Which pressure gives InP (zinc blende) a bulk modulus of 84.57 GPa, to within 2.00 GPa? This is determined by calculations with PBEsol in Quantum ESPRESSO. No settings other than 0, 2, 4 and 8 GPa can be run.

The first run, at 0 GPa, gives 66.93 GPa. Too low at the extreme setting, so the next run moves inward. At 2 GPa the result is 76.01 GPa. From the last two runs, a linear estimate gives roughly 3.9 GPa. The closest setting that can be used is 4 GPa. It yields 84.84 GPa. This matches the target within tolerance. Three runs in total.